Which of the films with (11-20) faces that contain tin has the wanted surface energy

The question is which of the 13 films with (11-20) faces that contain tin reaches a surface energy of 0.87 J/m² within 0.03 J/m². Each candidate gets its own calculation with PBEsol in VASP.

For each candidate, the mean nearest-neighbour distance is already known from earlier calculations. The values follow.

| candidate | crystal structure | film | mean nearest-neighbour distance (Å) |
|---|---|---|---|
| PdPtSnSb(11-20) | P3m1 | 4.1 Å | 2.6237 |
| SnPbTeS(11-20) | R3m | 8.6 Å | 2.7478 |
| SnPb4Te4Se(11-20) | R3m | 4.5 Å | 2.9362 |
| AgPd2Sn2(11-20) | P3m1 | 4.4 Å | 2.7046 |
| Sn3Te2Se(11-20) | P-3m1 | 6.5 Å | 2.9717 |
| InNiAuSn(11-20) | P3m1 | 4.1 Å | 2.5413 |
| SiSnC(11-20) | P3m1 | 3.6 Å | 2.0139 |
| AgAu2Sn(11-20) | P-6m2 | 6.3 Å | 2.7378 |
| Ge4SnTe4S(11-20) | R3m | 4.2 Å | 2.6670 |
| Sn2TeSe(11-20) | R-3m | 6.5 Å | 2.9257 |
| ZnSnBi2(11-20) | R3m | 9.2 Å | 2.7704 |
| SiSn(11-20) | NiAs type | 7.6 Å | 2.7393 |
| HgSnN2(11-20) | R3m | 7.1 Å | 2.0499 |

The candidates are films with (11-20) faces that contain tin. In earlier results for such crystals, a larger mean nearest-neighbour distance mostly went with a lower surface energy. This rule guides the search.

The first calculation, for Sn3Te2Se(11-20), gives 0.50 J/m². This is below the target. A candidate with a smaller mean nearest-neighbour distance is needed, and PdPtSnSb(11-20) (2.6237 Å) is chosen. It gives 0.81 J/m². Joining the last two results with a straight line gives a target mean nearest-neighbour distance of about 2.5563 Å. Next is InNiAuSn(11-20), the closest left at 2.5413 Å. It gives 1.05 J/m². Nothing was found in three runs. By the search rule and the results so far, the mean nearest-neighbour distance of the wanted crystal lies between 2.5413 Å and 2.6237 Å. No candidate left to try falls there. The closest was PdPtSnSb(11-20)'s, 0.81 J/m².